Ag (fcc): biaxial strain in the plane normal to [001] required for a specified volume per atom

The volume per atom of Ag (fcc) depends on the biaxial strain in the plane normal to [001], and PBE runs in the unnamed code are used to find where it reaches 17.80 Å³, within 0.02 Å³. The workflow accepts -1.12, 0, +1.43 and +4.88 % as settings and no others.

Starting at 0 %, the run returns 17.85 Å³. It is known that stretching a crystal usually gives it more volume. As the value so far is too high, -1.12 % is the appropriate next setting. It yields 17.74 Å³. Between -1.12 % and 0 % the result passes the target of 17.80 Å³, but both values stay outside the tolerance and no further setting is available. The best result is 17.85 Å³, at 0 %. A straight line through the two results reaches the target at about -0.5 %.